Search of crystals that contain ruthenium by density of states near the Fermi level

Task: among 10 crystals that contain ruthenium, find one with a density of states near the Fermi level of 0.474 states/eV per atom, within 0.040 states/eV per atom. Each candidate is calculated in turn with PBE in SIESTA. Earlier calculations provide the mean nearest-neighbour distance. The table shows it for each candidate.

```
candidate  structure  mean nearest-neighbour distance (Å)
Hf2RuSiN4       Pmmm                                 2.09
NbRu2         I4/mmm                                 2.66
TaRu3       P6_3/mmc                                 2.73
TiAlAgRu       I-4m2                                 2.67
Ba2TiRuO6       Amm2                                 2.14
Be2PtRu       P4/mmm                                 2.40
Sr2TiRuO6       I4/m                                 2.11
LaRu2P2       I4/mmm                                 2.53
CuRu          P4/mmm                                 2.56
CuAgIrRu        P3m1                                 2.66
```

The rule for crystals that contain ruthenium is simple. A larger mean nearest-neighbour distance mostly comes with a higher density of states near the Fermi level. So mean nearest-neighbour distance guides the search.

We begin with Sr2TiRuO6 and get 0.255 states/eV per atom. The result is below the target. We pick a crystal with a larger mean nearest-neighbour distance. This is Be2PtRu, at 2.40 Å. It gives 0.605 states/eV per atom. The result is above the target. We pick a crystal with a smaller mean nearest-neighbour distance. This is Ba2TiRuO6, at 2.14 Å. It gives 0.388 states/eV per atom. Step back over the results. The rule and the values so far bound the mean nearest-neighbour distance from 2.14 Å to 2.40 Å. No untried candidate fits inside these bounds. Best value reached: 0.388 states/eV per atom, for Ba2TiRuO6. Runs made in total: three runs.